We want to find the pressure at which BaFe2P2 (I4/mmm) has a mean nearest-neighbour distance of 2.389 Å, within 0.002 Å. The runs are done with PBEsol in VASP. Keep in mind that calculations are available only at 0, 2.5, 5 and 10 GPa, so the answer has to be one of these settings.

Starting at 10 GPa, we find 2.353 Å.

So far the result is too low. Recall that pressure usually brings the atoms closer together. Following that, we try 2.5 GPa next and obtain 2.388 Å. That is close enough to the target of 2.389 Å, and the search ends after two runs.